### Target lattice parameter c of SiSnPb2Sb4 (I-4): search over pressure

Sought: the pressure that gives SiSnPb2Sb4 (I-4) a lattice parameter c of 6.460 Å, within 0.010 Å. All runs were made with r2SCAN in VASP. No settings other than 0, 1.5, 3 and 4.5 GPa were considered in the calculations.

A first run is made at 0 GPa. It gives 6.497 Å. The next run used 1.5 GPa, which gave 6.428 Å. This setting was chosen on the side indicated by physics, since pressure usually shortens the lattice parameters and the preceding value was too high. No setting met the tolerance. The target 6.460 Å lies between the results for the neighbouring settings 0 GPa and 1.5 GPa, but neither result falls within the tolerance. The closest result, 6.428 Å, was obtained with 1.5 GPa. A linear interpolation between the two results reaches the target at about 0.8 GPa.